**W (bcc): pressure needed for a given product of resistivity and mean free path**

Target: product of resistivity and mean free path of 7.7 ×10⁻¹⁶ Ω m² for W (bcc), within 0.1 ×10⁻¹⁶ Ω m². Setting to vary: pressure. Calculations with PBEsol in Quantum ESPRESSO. Settings are limited to 0, 5, 10 and 15 GPa. Other values cannot be run.

First calculation at 0 GPa gives 7.9 ×10⁻¹⁶ Ω m². Too high at the first run, which sat at the edge of the settings. So we can only go one way. The next run uses 10 GPa. Result: 7.5 ×10⁻¹⁶ Ω m². A line through the last two points hits the target near 5.0 GPa. Closest option is 5 GPa. Got 7.7 ×10⁻¹⁶ Ω m². Target met. 5 GPa gives 7.7 ×10⁻¹⁶ Ω m². Total: three runs.